The mean nearest-neighbour distance of Mg2PbSbBr3 (P4/mmm) depends on the pressure, and the task is to find the setting at which it equals 2.849 Å within 0.002 Å. All calculations use LDA in VASP. The calculations are possible at the settings 0, 0.5, 1 and 2 GPa and at no others.

As a starting point, a run at 0 GPa yields 2.881 Å.

Pressure usually brings the atoms closer together, as is known from physics. With the current value too high, this fixes the side on which the next setting lies, and 1 GPa was therefore run. Its result was 2.864 Å.

A straight line through the last two results reaches the target at about 1.88 GPa. The nearest available setting is 2 GPa, which gives 2.848 Å.

This is close enough to the target to end the search, which took three runs in total.